## Finding the biaxial strain in the (111) plane that gives Si (diamond) the wanted band gap

Task: find the biaxial strain in the (111) plane at which the band gap of Si (diamond) reaches 1.07 eV, within 0.01 eV. We answer this with G0W0@PBE calculations in VASP 6.6.1. Before these calculations, the structures were relaxed with a different method, PBE. You can run the calculation at 0, +0.5, +1 and +1.5 %, but at no other setting.

First we calculate at 0 %. This gives 1.09 eV.
The result of the first run, at an end setting, is too high. This leaves settings on one side only. So +1 % is the next choice. It gives 1.03 eV.
A straight line through the last two points crosses the target near +0.33 %. The closest setting we can run is +0.5 %. It gives 1.07 eV.
This lies within the tolerance. The search took three runs.

The following table gives each run from the steps above, in the order they were made.

| strain (%) | band gap (eV) |
|---|---|
| 0 | 1.09 |
| 1 | 1.03 |
| 0.5 | 1.07 |